The question considered is which of 13 crystals of four elements reaches a minimum direct gap of 1.993 eV, with a tolerance of 0.200 eV. The minimum direct gap is computed candidate by candidate, with mBJ in VASP 6.6.1. Prior to these calculations, all structures had been relaxed using PBEsol. The mean atomic mass, known for all candidates, is given in the table below.

```
candidate          mean atomic mass (u)
KHf2BiO6 (P4/mmm)                  70.1
KNaMgF4 (I4mm)                     23.2
Mg3ZnSe2S2 (P3m1)                  45.0
Mg3Zn3W2N8 (Pm)                    46.8
Sc2AlInN4 (I-4m2)                  36.0
Ga4SbAs2P (P-42m)                  72.7
AlGaAg2O4 (C2/m)                   47.1
Ca2ZrSnO6 (Fm-3m)                  38.6
ScGa2InO6 (P3m1)                   39.5
LiInH2F2 (R3m)                     27.0
YSc2GaN4 (I4/mmm)                  38.1
AlCdSbS4 (I-4)                     55.6
HfZnSi2O7 (C2)                     37.5
```

For crystals of four elements, earlier results indicate that mean atomic mass and minimum direct gap mostly move in opposite directions. Candidates with a higher mean atomic mass are therefore expected to have a smaller minimum direct gap.

Mg3ZnSe2S2 is taken first. Its minimum direct gap comes out as 3.554 eV. As the result exceeds the target, the next candidate should have a higher mean atomic mass. AlCdSbS4, with 55.6 u, yields 1.877 eV. This crystal is the one that was sought, and the search ends here.